Selection of a crystal by transverse speed of sound from crystals that contain tin

The aim is to find, among 12 crystals that contain tin, one with a transverse speed of sound of 2.43 km/s, within 0.10 km/s. Candidates are calculated one after the other with PBEsol in VASP.

The following table gives the mean atomic mass of each candidate, known before the search.

| candidate | structure | mean atomic mass (u) |
|---|---|---|
| Mg6SiGeSn | Imm2 | 40.58 |
| Ge5Sn3 | P-43m | 89.91 |
| SiGeSn6 | P-4m2 | 101.62 |
| Ti2SnPbO6 | I4mm | 51.76 |
| TiNiSn | half-Heusler | 75.09 |
| HfSnSe2S2 | C2 | 86.54 |
| NaSn | P4/mmm | 70.85 |
| Si2GeSnO8 | Immm | 31.29 |
| SnSiO4 | P2_12_12 | 35.13 |
| CdSnO3 | R32 | 55.82 |
| HfSiSn2O8 | Cmm2 | 47.67 |
| CdSnSe2 | R-3m | 97.27 |

Previous results on crystals that contain tin indicate that the transverse speed of sound is mostly lower when the mean atomic mass is higher. This trend directs the search.

For TiNiSn, the first candidate, the transverse speed of sound is 3.16 km/s.

The value is too high. The candidate Ge5Sn3 has a higher mean atomic mass, 89.91 u, and its result is 2.47 km/s.

This crystal is the one sought, and the search stops after two runs.